Calculations with PET-OMat-S in UPET were used to locate the pressure at which the lattice parameter c of Hg3Te2Se (I-4m2) came to 18.75 Å, within 0.04 Å. Only the settings 0, 2, 4 and 6 GPa were available for the calculations.

We started at 0 GPa and obtained 19.62 Å. Because pressure usually shortens the lattice parameters and the last result was too high, the search proceeded to 2 GPa. This run gave 19.27 Å. Since the last change was in the correct direction but too small, we continued to 6 GPa and obtained 18.73 Å. This met the target of 18.75 Å within the tolerance, completing the search after three runs. Exactly 18.75 Å would be reached at about 5.85 GPa, as estimated by interpolation between the runs.